The effective electron mass of crystals that contain nitrogen: looking for a match

Here we ask which of 13 crystals that contain nitrogen comes within 0.02 mₑ of an effective electron mass of 0.30 mₑ. Calculations with r2SCAN in VASP are run for one candidate after another. Earlier calculations provide the band gap of every candidate, as listed here.

```
candidate    structure  band gap (eV)
Ga3In2B3N8          Pm           0.74
Si3Ge2CN8           Pm           1.89
Zn2P3C2N            Cc           1.16
Y3Sc3AlN7           Cm           0.67
ScAlIn2N4         Cmmm           1.54
NaNO2             Imm2           2.78
Sc6AlIn3N10       Amm2           0.79
Si3N4             P31c           5.34
Al2GaN3         I4/mmm           3.26
Y2Sc2AlInN6       P2/m           1.17
Sc5InN6          P-6m2           1.48
Y2ScInN4          Cmme           1.20
Sc2AlInN4         P4mm           0.60
```

For crystals that contain nitrogen, earlier results point to a simple trend: the band gap and the effective electron mass tend to rise together, so a larger band gap mostly means a larger effective electron mass. That trend guides our choice.

The search opens with Y2Sc2AlInN6, whose calculated effective electron mass is 0.41 mₑ.

The result is above the target. We therefore move to a smaller band gap and try Sc6AlIn3N10 (0.79 eV), which gives 0.33 mₑ.

A linear estimate from the last two results suggests a band gap of roughly 0.65 eV. Y3Sc3AlN7, with 0.67 eV, is the nearest candidate left, and its result is 0.26 mₑ.

The value lies below the target, so we turn to Ga3In2B3N8, whose band gap of 0.74 eV is larger. It comes out at 0.30 mₑ.

So this crystal is the one we were searching for, and we can stop here.